Which of 9 crystals of space group P4/nmm that contain oxygen has a shear modulus of 55.20 GPa, within 3.00 GPa? The shear modulus is calculated with SevenNet-0 in SevenNet, one candidate at a time.

From previous calculations, the volumes per atom of the candidates are:

| candidate | volume per atom (Å³) |
|---|---|
| BaSrHfSnO6 | 14.409 |
| LaSnO | 23.494 |
| WO3 | 14.450 |
| BaSrHfTiO6 | 13.671 |
| ZrSeO | 15.377 |
| TaAsO5 | 13.306 |
| MoO3 | 14.828 |
| LaPbO | 25.280 |
| LaCrPO | 17.169 |

To choose among the candidates, we use what earlier results show for crystals of space group P4/nmm that contain oxygen: a larger volume per atom mostly comes with a lower shear modulus.

For ZrSeO, the first candidate, the result is 51.17 GPa.

The value falls short, so the next choice is MoO3, with a smaller volume per atom of 14.828 Å³. It comes out at 55.37 GPa.

MoO3 meets the target with 55.37 GPa, after two runs.